### Setting the strain along [0001] under uniaxial stress to reach a chosen band gap in ScInN2 (R-3m)

At which strain along [0001] under uniaxial stress does the band gap of ScInN2 (R-3m) come to 1.84 eV? We accept results within 0.01 eV. The calculations use optB88-vdW in SIESTA 5.4.2. Only the following settings are possible for the runs: -4.5, -3, -1.5 and 0 %.

The first result, at -4.5 %, is 1.98 eV.

The search started at one end of the range, and the result was too high. That leaves only the settings on one side. I chose -3 % for the next run. The result was 1.97 eV.

The last step went the right way, but not far enough. So we go further, to -1.5 %. This gives 1.93 eV.

The last change was in the right direction. It was not enough, so we go on to 0 %. This gives 1.84 eV.

This result is within the tolerance. The search took four runs in total.

The table below lists all runs in the order they were made.

```json
[
  {"strain (%)": -4.5, "band gap (eV)": 1.98},
  {"strain (%)": -3, "band gap (eV)": 1.97},
  {"strain (%)": -1.5, "band gap (eV)": 1.93},
  {"strain (%)": 0, "band gap (eV)": 1.84}
]
```